Exercise: choosing among crystals that contain silicon by formation energy

Problem: 10 crystals that contain silicon are candidates for a formation energy of −1.858 eV/atom, within 0.080 eV/atom. We calculate them one by one with PBE+U in VASP.

Each candidate's mean atomic mass is available from the start:

\begin{tabular}{lrr}
\hline
candidate & structure & mean atomic mass (u) \\
\hline
Ga2Fe2SiO8 & C2/m & 31.32 \\
Mn2SiO5 & Cmc2\_1 & 27.24 \\
BaNi2Si2O8 & P-3m1 & 33.76 \\
La2Cr2SiO9 & C2/m & 39.56 \\
CaFe2Si2O8 & P-3c1 & 25.84 \\
SrCoSi2O6 & C2/c & 29.87 \\
MnAg2SiO4 & Pmn2\_1 & 45.34 \\
GdRh6Si4 & P-6m2 & 80.64 \\
Eu2ZnSiP & Cmc2\_1 & 85.67 \\
Gd3Ni4Si2P2 & Immm & 74.97 \\
\hline
\end{tabular}

Guide: in earlier results for crystals that contain silicon, the formation energy is mostly higher where the mean atomic mass is higher. Calculating GdRh6Si4 first yields a formation energy of −0.983 eV/atom. Since the value is too high, La2Cr2SiO9 follows, its mean atomic mass being lower at 39.56 u. It yields −3.023 eV/atom. To bring the value up, we choose a higher mean atomic mass. Gd3Ni4Si2P2 has 74.97 u and gives −0.970 eV/atom. To bring the value down, we choose a lower mean atomic mass. MnAg2SiO4 has 45.34 u and gives −1.819 eV/atom. The search ends here: this crystal is the one sought, after four runs.